Using r2SCAN+D3(BJ) in VASP, we look for the biaxial strain in the (100) plane that gives BiI (C2/m) a density of 6.72 g/cm³, within 0.01 g/cm³. We are restricted to the settings 0, +1.2, +2.4 and +3.6 %, since these are the only ones for which calculations can be run.

A first calculation at +2.4 % yields 6.64 g/cm³. The value so far is too low. Since stretching a crystal usually lowers its density, the next setting lies on the side that corrects this, and it is +1.2 %. It gives 6.73 g/cm³. This is close enough to the target, and no further run is needed.